# Screening crystals of space group C2/m by band gap

This search asks which of 13 crystals of space group C2/m has a band gap of 2.973 eV to within 0.200 eV. Candidates are calculated one by one with LAK, using VASP. All calculations start from structures relaxed with PBEsol. The known mean atomic mass of each candidate is given in the following table.

| candidate | mean atomic mass (u) |
|---|---|
| FePd3 | 94 |
| Pb2TeSe | 155 |
| HfSn3O8 | 55 |
| Mg3CdF8 | 28 |
| NiCu2Pt | 95 |
| Zn2Al3 | 42 |
| Sc4AlN5 | 28 |
| GaIn | 92 |
| SiGeSn | 73 |
| Fe2PdPt | 103 |
| MgV2O6 | 25 |
| Ba2LaTaO6 | 69 |
| Li3Mn3SbO8 | 29 |

Earlier work on crystals of space group C2/m shows that their band gaps mostly fall as their mean atomic masses grow, so the mean atomic mass of a candidate is a fair guide to its band gap.

First we calculate NiCu2Pt and obtain 0.000 eV. This is too low, so we go to a crystal with a lower mean atomic mass: Zn2Al3, whose mean atomic mass is 42 u. It gives 0.000 eV. That falls short. A crystal with a lower mean atomic mass is next, namely MgV2O6 at 25 u, giving 2.965 eV. This crystal meets the target of 2.973 eV, so the search stops after three runs.